Finding the thickness of a film with (101) faces at which HfO2 (P4_2/nmc) reaches the wanted minimum direct gap

The question here is at which thickness of a film with (101) faces the minimum direct gap of HfO2 (P4_2/nmc) reaches 6.05 eV, within 0.01 eV. I answered it with HSE06 calculations in the unnamed plane-wave code. Keep in mind that we can run it at 5.8, 8.8, 11.7 and 14.6 Å, and at no other setting.

The first run, at 11.7 Å, gave 6.07 eV. This is above the target, but a single run doesn't show which way to move. A second run at 8.8 Å gave 6.12 eV. This was the wrong direction. Trying 14.6 Å on the other side instead gave 6.05 eV. That meets the target within the tolerance, so there was no need to go further. In all, the search used three runs.